Here is a search problem. For CaCO3 (Ama2), at which pressure does the mean nearest-neighbour distance come to 1.4933 Å within 0.0010 Å? The runs use PBE in VASP 6.6.1. Only the settings 0, 2.5, 5 and 10 GPa are open to us, so we work with these.

At 0 GPa, the first calculation gives 1.5121 Å. The current value is too high, and pressure usually brings the atoms closer together. Both together point to 2.5 GPa as the next setting. Running it gives 1.5074 Å. A straight line through the last two runs reaches the target at about 10.0 GPa. The nearest available setting is 10 GPa, and it gives 1.4930 Å. The run at 10 GPa gives 1.4930 Å, which meets the target of 1.4933 Å. In all, the search needed three runs.